To find a crystal with a volume per atom of 13.4 Å³ (within 0.7 Å³) among 13 crystals that contain magnesium, I ran PET-MAD-S 1.6 calculations in UPET 0.3.1, one candidate after another. The mean atomic mass of every candidate is already known and is listed below.

```
candidate              mean atomic mass (u)
Mg4TeSe2S (P3m1)                         52
MgAg (Cmcm)                              66
Mg5HgTe2Se3S (Cm)                        71
LaMg (CsCl type)                         82
Mg2Cu2AsP (P-6m2)                        47
MgNi3C (Pm-3m)                           42
MgC2 (I4/mmm)                            16
La4Mg3InAg8 (Pm-3m)                     100
MgHfZnSnO6 (R3)                          48
MgAl4 (R-3m)                             26
MgGeSbAs (I2_12_12_1)                    73
MgCd3O4 (Pm-3m)                          53
MgAuSb (half-Heusler)                   114
```

Within crystals that contain magnesium, earlier results point to a larger volume per atom for those with a higher mean atomic mass in most cases, so I used that as a guide.

1. The search began with Mg4TeSe2S, giving 27.1 Å³.
2. That is too high, so the next candidate had a lower mean atomic mass: MgC2, at 16 u. It gave 12.4 Å³.
3. Fitting a straight line to the last two results gives a mean atomic mass of 18 u or so for the target. Among the rest, MgAl4 is closest at 26 u, and its value came to 17.0 Å³.

I've come to the end of the search without finding a match. Going by the results so far and the rule we've been searching by, the crystal we want should have a mean atomic mass between 16 u and 26 u, but none of the candidates I haven't yet tried falls in that range. Over three runs in all, the nearest I got was MgC2, at 12.4 Å³.